**Tuning the mean nearest-neighbour distance of ZrHf3O8 (P-42m) by biaxial strain in the (001) plane**

Runs with PBEsol in Quantum ESPRESSO search for the biaxial strain in the (001) plane that brings the mean nearest-neighbour distance of ZrHf3O8 (P-42m) to 2.0724 Å, within 0.0007 Å. The available settings are -0.5, 0, +0.5 and +1 %, and nothing in between can be run.

The first run, at 0 %, gives 2.0672 Å. Current value: too low. It is known that stretching a crystal usually moves its atoms apart. Accordingly, +1 % comes next and gives 2.0771 Å. A straight line through the last two runs reaches the target near +0.53 %. The nearest available setting is +0.5 %, which gives 2.0723 Å. This lies within the tolerance. Done in three runs.